The aim is to find the share of Ca replaced by Zn at which the bulk modulus of CaO (rock salt) reaches 158.44 GPa, within 4.00 GPa. This is determined by calculations with PBEsol in VASP. Calculations are available only at the following settings: 0, 25, 50, 75 and 100 %.

The first run, at 100 %, gives 189.75 GPa. The first run used the extreme setting at one end of the available range, and its value was already too high. Only settings on one side of it could therefore bring the value down, and the next run used 75 %, which gave 159.20 GPa. This meets the target within the tolerance. In total, two runs were needed.